For Al7As4P3 (C2), the question is which biaxial strain in the (001) plane brings the strain normal to the plane to 0.9 % within 0.2 %. Calculations with PBE in VASP were used to find out. Because the available runs cover just -2, -1, +1 and +2 %, the question can only be answered to the resolution of these settings.

A first run was made at +1 %, and the result is -0.8 %.

It is known that a crystal that is stretched in a plane usually gets thinner across it. As the result up to this point was too low, this pointed towards -2 %, which gave 1.6 %.

A linear estimate from the last two runs puts the target at roughly -1.1 %, so the next run was at -1 %, the closest setting available. It gives 0.8 %.

As this falls within the tolerance, no further runs were needed.